Here we search for the biaxial strain in the (001) plane that gives LiH3CO3 (Pna2_1) a volume per atom of 9.27 Å³, with a tolerance of 0.01 Å³, by running PBE+D3(BJ) calculations in VASP 6.6.1. Runs are available at -1.5, -1, -0.5 and 0 % and at no other settings.

The first run, at 0 %, gives 9.43 Å³. The result is too high, and stretching a crystal usually gives it more volume. Following that, we choose -1 % for the next run and obtain 9.32 Å³. A straight line through the last two runs reaches the target at about -1.45 %. The nearest available setting is -1.5 %, which gives 9.26 Å³. This lies within the tolerance, so we are done.